Finding a crystal with a chosen band gap among crystals with the zinc-blende structure

The task is to find, among 14 crystals with the zinc-blende structure, one whose band gap is 3.959 eV to within 0.200 eV. Each candidate is calculated in turn with r2SCAN+rVV10 in VASP. Before these calculations, the structures had been relaxed with r2SCAN, which is not the method used for the values here.

To guide the search we use the mean atomic mass, already known for each candidate and listed below.

| candidate | mean atomic mass (u) |
|---|---|
| RhGe | 88 |
| AlN | 20 |
| CdSe | 96 |
| SiGe | 50 |
| HgSe | 140 |
| ZnSe | 72 |
| GaBi | 139 |
| CaSe | 60 |
| BN | 12 |
| HgS | 116 |
| SiC | 20 |
| SnC | 65 |
| ZnS | 49 |
| MgSe | 52 |

Earlier results for crystals with the zinc-blende structure show that those with a higher mean atomic mass mostly have a smaller band gap. We use this to guide the choice.

The search starts at CaSe, and the band gap we obtain is 3.588 eV.

Since we are below the target, we move to a lower mean atomic mass. The candidate is SiGe (50 u), and it gives 0.732 eV.

Here the rule of thumb fails: SiGe takes us further from the target. The mean atomic mass alone does not decide the result, but we continue. We fell short, so next comes BN, whose mean atomic mass of 12 u is lower. Its result is 4.937 eV.

Too high. We therefore choose ZnS, with a higher mean atomic mass of 49 u, and obtain 2.668 eV.

The result is below the target, so the next candidate should have a lower mean atomic mass. We take AlN, whose mean atomic mass is 20 u, and get 3.891 eV.

This crystal is the one we were looking for, since its result lies within the tolerance of the target.